Selection of a candidate from crystals of space group Pmm2 on the basis of minimum optical phonon frequency

Which of 11 crystals of space group Pmm2 has a minimum optical phonon frequency of 33 cm⁻¹ within 3 cm⁻¹? To answer this, candidates were calculated one after another using MACE-MPA-0 as implemented in MACE 0.3.16.

The bulk modulus of each candidate, as known from earlier calculations, is listed in the table below.

```
candidate,bulk modulus (GPa)
Ba10Al10InSn,30.1
AlGaIn2Sb4,45.6
Sr2ZrHfO6,141.8
TaNbCo5Ru,240.6
Al3BAs2P2,91.8
Ge7Pb,60.1
BaZr2PbO6,137.2
ZnCdFeNi,103.9
AgPt2IrMo4,270.0
Al3B3AsP5,79.4
MnFe2Co4Ni5,178.3
```

Earlier results for crystals of space group Pmm2 show that those with a higher bulk modulus mostly have a higher minimum optical phonon frequency, and this trend was used to guide the choice of candidates.

We began with AgPt2IrMo4, obtaining a minimum optical phonon frequency of 59 cm⁻¹. Since the result is too high, a candidate with a lower bulk modulus was selected, namely MnFe2Co4Ni5 (178.3 GPa), which gives 107 cm⁻¹. That MnFe2Co4Ni5 lies further from the target than expected shows that the bulk modulus is not all that matters. Being above the target, this result points to a lower bulk modulus. Ba10Al10InSn, with 30.1 GPa, was therefore calculated next and gives 33 cm⁻¹. This is the crystal sought, identified after three runs.